A target density among crystals that contain manganese

Goal: find, among 11 crystals that contain manganese, a crystal whose density is 4.97 g/cm³ within 0.20 g/cm³. Calculations use PBEsol in VASP, one candidate at a time. The mean atomic mass of each candidate is already known and is listed below.

\begin{tabular}{lrr}
\hline
candidate & structure & mean atomic mass (u) \\
\hline
SrCaTiMnO6 & Pmmm & 32.6 \\
Mn3TeSe2 & P3m1 & 75.1 \\
NdMnO3 & cubic perovskite & 49.4 \\
Mn2Fe3 & Fmmm & 55.5 \\
Mn2Co4PbSb & P4/mmm & 84.3 \\
Sc3MnS4 & Pm-3m & 39.8 \\
MnGa2Cu & P4/mmm & 64.5 \\
ZrMnC & I-4m2 & 52.7 \\
LiMnPO4 & P-42c & 22.4 \\
LaScMn2O6 & P-3m1 & 39.0 \\
MnFeNi3Pd3 & P-4m2 & 75.8 \\
\hline
\end{tabular}

Guiding the choice: in earlier results for crystals that contain manganese, those with a higher mean atomic mass mostly had a higher density.

The search starts with MnGa2Cu, whose density comes out at 8.28 g/cm³.

Too high. Next is LaScMn2O6, which has a lower mean atomic mass (39.0 u), giving 5.20 g/cm³.

Above target, so the next pick is SrCaTiMnO6, whose mean atomic mass, 32.6 u, is lower. Result: 4.91 g/cm³.

That matches the target within tolerance, and the search ends with this crystal.